# Tuning the mean nearest-neighbour distance of Ge2CSO (Cc) by biaxial strain in the (001) plane

This search looks for the biaxial strain in the (001) plane giving Ge2CSO (Cc) a mean nearest-neighbour distance of 1.927 Å, with a tolerance of 0.001 Å. Each run is a PBE calculation in GPAW. For reference, the available settings are -1.5, -0.75, 0, +0.75 and +1.5 %, and no others.

A first calculation at 0 % comes out at 1.929 Å. -1.5 % was chosen next because stretching a crystal usually moves its atoms apart and the last value was too high. It comes out at 1.924 Å. Drawing a straight line through the last two points puts the target near -0.60 %. We run the nearest available setting, -0.75 %, and get 1.927 Å. This meets the target of 1.927 Å to within the tolerance, and the search ends.